## Looking for the right transverse speed of sound among crystals that contain cadmium

In this exercise, we search 11 crystals that contain cadmium for one with a transverse speed of sound of 1.86 km/s, to within 0.04 km/s. Each candidate is calculated separately with PET-OMat-S in UPET. For each candidate, the mean nearest-neighbour distance is known from earlier calculations, as shown in the table.

\begin{tabular}{lrr}
\hline
candidate & structure & mean nearest-neighbour distance (Å) \\
\hline
Cd2Hg2Te2SeS & Pmm2 & 2.704 \\
ZnCdTe2 & R3m & 2.728 \\
Cd2HgTeSeS & C2 & 2.673 \\
Cd5Se2S3 & I-4m2 & 2.609 \\
ZnCd3SeS3 & P3m1 & 2.507 \\
LiCdN & half-Heusler & 2.335 \\
CdPb3S4 & R-3m & 2.916 \\
CaCdPCl & Pmm2 & 2.634 \\
MgCdO2 & P4/mmm & 2.286 \\
Zn3Cd3TeS5 & P3m1 & 2.454 \\
Cr2CdS4 & spinel & 2.438 \\
\hline
\end{tabular}

To choose the next candidate, we use a trend seen in earlier results for crystals that contain cadmium: those with a larger mean nearest-neighbour distance mostly have a lower transverse speed of sound.

For ZnCdTe2, our first candidate, the calculation gives 1.72 km/s. We need a higher result, which points to a smaller mean nearest-neighbour distance. Cd2HgTeSeS, with 2.673 Å, gives 1.56 km/s. The result for Cd2HgTeSeS moved away from the target, against the rule of thumb. So the mean nearest-neighbour distance is not all that counts. We continue the search. Since we are below the target, we move to a smaller mean nearest-neighbour distance and try Cd5Se2S3, with a mean nearest-neighbour distance of 2.609 Å. This gives 1.85 km/s. That meets the target of 1.86 km/s within the tolerance, so this is the crystal we wanted.